**Searching crystals of three elements for a chosen effective hole mass**

Which of 12 crystals of three elements had an effective hole mass of 0.527 mₑ, within 0.070 mₑ? The effective hole mass was calculated for one candidate at a time with PBEsol in GPAW.

The band gap of the candidates had been calculated before, and the values appear in the table below.

| candidate | structure | band gap (eV) |
|---|---|---|
| K2PtI6 | P4/mnc | 0.84 |
| ScInO3 | R-3c | 1.93 |
| BaCa2P2 | Cmc2_1 | 0.73 |
| TaVO5 | Pmn2_1 | 1.62 |
| ScTaO4 | I4_1md | 3.21 |
| AuBiO3 | Ama2 | 0.82 |
| Cs2HgI4 | P2_1 | 2.02 |
| Mg5TeSe4 | I4/m | 1.44 |
| Si5SnN8 | Pm | 2.96 |
| ZrSiO4 | Cmmm | 1.44 |
| CaSnO2 | Pmma | 0.70 |
| Li3SbSe3 | R-3 | 1.65 |

Previous calculations on crystals of three elements had shown a tendency for the effective hole mass to be larger when the band gap was larger. That tendency guided which candidate came next.

1. The search began with ScInO3, which gave 0.762 mₑ.
2. Too high, and the search moved to a smaller band gap, choosing Li3SbSe3 (1.65 eV), which gave 1.125 mₑ.
3. The value for Li3SbSe3 ended up further from the target, so the band gap evidently did not settle everything. The search proceeded. With the result too high, the next pick was K2PtI6, whose band gap was smaller at 0.84 eV. It gave 0.603 mₑ.
4. The last two points, on a straight line, placed the target at a band gap of about 0.72 eV. Among those left, BaCa2P2 with 0.73 eV came closest. Its result was 0.514 mₑ.

This crystal met the target, and the search ended there.